The question for this entry: which of 11 crystals that contain mercury has a maximum zone-centre phonon frequency without LO shift of 299.30 cm⁻¹, within 20.00 cm⁻¹? We calculate the maximum zone-centre phonon frequency without LO shift with MACE-MPA-0 in MACE, one candidate at a time. Each candidate's mean atomic mass is known in advance and given below.

| candidate | mean atomic mass (u) |
|---|---|
| Mg3HgTe2S2 (P3m1) | 74.1 |
| Na2Hg (I4/mcm) | 82.2 |
| HgSO4 (F-43m) | 49.4 |
| GdTlHg (P6_3/mmc) | 187.4 |
| Hg2Pb2SeS3 (R3m) | 123.8 |
| Hg4Te2SeS (P3m1) | 146.1 |
| Zn4Hg4Se3S5 (Cm) | 91.3 |
| Zn2Hg2SnS5 (Imm2) | 81.1 |
| HgPbTe2 (P-4m2) | 165.7 |
| CoHgPt2O4 (P2/m) | 89.2 |
| CdHg4Te4Se (R-3m) | 150.4 |

Earlier results tell us that for crystals that contain mercury, the maximum zone-centre phonon frequency without LO shift is mostly lower when the mean atomic mass is higher. That guides the choice here.

First up is Hg4Te2SeS, with a result of 219.49 cm⁻¹. That is too low, so next we take a crystal with a lower mean atomic mass: Hg2Pb2SeS3, whose mean atomic mass is 123.8 u. It gives 229.21 cm⁻¹. Since we fell short, we look for a lower mean atomic mass. Zn4Hg4Se3S5, at 91.3 u, gives 284.63 cm⁻¹. This is close enough to the target of 299.30 cm⁻¹, and the search ends with this crystal after three runs.